Target lattice parameter c of Ga3InTe2Se2 (P3m1): search over pressure

Calculations with PBE+D3(BJ) in GPAW were used to determine the pressure at which the lattice parameter c of Ga3InTe2Se2 (P3m1) reaches 15.785 Å, within 0.050 Å. No settings other than 0, 1, 2 and 4 GPa were considered in the calculations.

The search is started at 0 GPa, where 16.401 Å is obtained.

The next run used 2 GPa, which gave 15.923 Å. This setting was chosen on the side indicated by physics, since pressure usually shortens the lattice parameters and the preceding value was too high.

The last step went the right way but not far enough, so 4 GPa, further on, is taken next. It gives 15.664 Å.

Between the neighbouring settings 2 GPa and 4 GPa the result passes through the target 15.785 Å, but neither setting gives a value within the tolerance. A straight line through the two results meets the target at about 3.1 GPa. The closer setting is 4 GPa, with 15.664 Å.